Finding a crystal with a given minimum direct gap among crystals that contain phosphorus

Here the question is which of 12 crystals that contain phosphorus reaches a minimum direct gap of 0.886 eV, give or take 0.070 eV. The minimum direct gap is computed for one candidate at a time, with revPBE+D3(BJ) in Quantum ESPRESSO. All calculations start from structures previously relaxed with PBEsol. For all candidates, the mean atomic mass is known in advance:

| candidate | structure | mean atomic mass (u) |
|---|---|---|
| Ga5As3P2 | R3m | 64 |
| AlBPN | R3m | 21 |
| Ga5SbP4 | I-4m2 | 59 |
| CuBiPCl | Pmn2_1 | 85 |
| Al2SbP | R3m | 52 |
| Ga2AsP | Pmn2_1 | 61 |
| Al4SbAs2P | P3m1 | 51 |
| Al2GaInP4 | R3m | 45 |
| Al6AsP5 | P3m1 | 33 |
| In2AsP | Pmn2_1 | 84 |
| Al2AsP | Pmn2_1 | 40 |
| Li2MgPbAsPO8 | P3 | 34 |

Earlier results for crystals that contain phosphorus show that those with a higher mean atomic mass mostly have a smaller minimum direct gap, and we use this to guide the choice. Li2MgPbAsPO8 is the first candidate. Its result is 4.685 eV. The result lies above the target, so we pick CuBiPCl, whose mean atomic mass of 85 u is higher. Its result is 0.881 eV. This crystal meets the target within the tolerance, and no further candidates need to be checked.